The target is a minimum direct gap of 0.49 eV, with a tolerance of 0.08 eV, among 12 crystals of space group Cm. Each candidate is calculated separately with PBE+D3(BJ) in Quantum ESPRESSO. The table lists the formation energy for each candidate, as obtained in earlier calculations.

```
candidate   formation energy (eV/atom)
AlAuBr2Cl2                       −0.92
As4Se3S3                         −0.16
GaAsP2                           −0.03
Bi2I3Br3                         −0.88
Al2GaBN4                         −0.75
AlSb2AsP2                         0.06
Al2BAsN4                         −0.55
Cd2SbPS6                         −0.38
Sn5Se7S3                         −0.41
AlCuBr2Cl2                       −1.04
In6TeSe4S                        −0.46
AlAgBr2Cl2                       −1.10
```

Among crystals of space group Cm, a higher formation energy has mostly gone with a smaller minimum direct gap in earlier results, so the next candidate is chosen accordingly. Starting with As4Se3S3, the calculated minimum direct gap is 0.87 eV. To bring the value down, the next candidate has a higher formation energy: AlSb2AsP2 (0.06 eV/atom). The result is 0.52 eV. That result is within the tolerance of the target, so this is the crystal the search was after.